This memo records a search for the strain along [100] under uniaxial stress at which ScInCdO4 (Imma) reaches a mean nearest-neighbour distance of 2.1726 Å, give or take 0.0006 Å. All runs use PBE in VASP 6.6.1. Only the following settings can be run: -3, -1.5, 0, +1.5 and +3 %.

The first run, at 0 %, gives 2.1683 Å.

The value so far is too low. Since stretching a crystal usually moves its atoms apart, I moved to +3 %, which gave 2.1727 Å. That is within tolerance, so I stopped there.